Strain along [001] under uniaxial stress required for a given volume per atom of Fe (bcc)

At what strain along [001] under uniaxial stress does the volume per atom of Fe (bcc) equal 10.793 Å³ to within 0.009 Å³? This is determined by PBEsol calculations in VASP. Runs can be performed at -3.6, -2.4, -1.2 and 0 %, and at no other setting.

At -2.4 % the calculation yields 10.735 Å³.

Present result: too low. Relevant relation: stretching a crystal usually gives it more volume. Next setting: 0 %. Result at 0 %: 10.823 Å³.

From the last two runs a linear estimate gives about -0.8 %, so the next run is at -1.2 %, the nearest setting to it. It returns 10.777 Å³.

Settings -1.2 % and 0 % are adjacent, and the target 10.793 Å³ falls between their results. Neither lies within the tolerance. Closest setting: -1.2 %, with 10.777 Å³. Estimated setting for the target, by linear interpolation: about -0.8 %.